Here we have 12 crystals of space group P4/mmm, and we want the one whose formation energy is -2.08 eV/atom, within 0.09 eV/atom. We'll compute formation energy candidate by candidate with PBE in CP2K. Earlier calculations give us the mean nearest-neighbour distance for each candidate, listed here:

| candidate | mean nearest-neighbour distance (Å) |
|---|---|
| HfSnO4 | 2.21 |
| ZrHfSe4 | 2.84 |
| Al2CoNi | 2.48 |
| BaSr2Sn3O9 | 2.25 |
| CsGaRe2O6 | 2.00 |
| CaSn2PbO6 | 2.22 |
| Sr2TiMnO6 | 2.10 |
| LaLuAl2O6 | 2.02 |
| TiPbSeO2 | 2.30 |
| Bi4TeSO4 | 2.57 |
| ZnNi | 2.53 |
| Cs2AlAuI6 | 3.11 |

Looking at earlier results for crystals of space group P4/mmm, we see that a larger mean nearest-neighbour distance usually comes with a higher formation energy. That tells us where to look.

We begin with LaLuAl2O6 and get a formation energy of -3.15 eV/atom. This is too low. A crystal with a larger mean nearest-neighbour distance is next. This is ZnNi, with a mean nearest-neighbour distance of 2.53 Å. It gives -0.24 eV/atom. The linear estimate from the last two results says mean nearest-neighbour distance should be about 2.21 Å. We take HfSnO4, with 2.21 Å, the closest left, and get -2.34 eV/atom. A linear estimate from the last two runs points to a mean nearest-neighbour distance of around 2.25 Å. So next is BaSr2Sn3O9, at 2.25 Å, and the result is -2.04 eV/atom. That matches the target of -2.08 eV/atom within the tolerance, so this crystal is the one we wanted.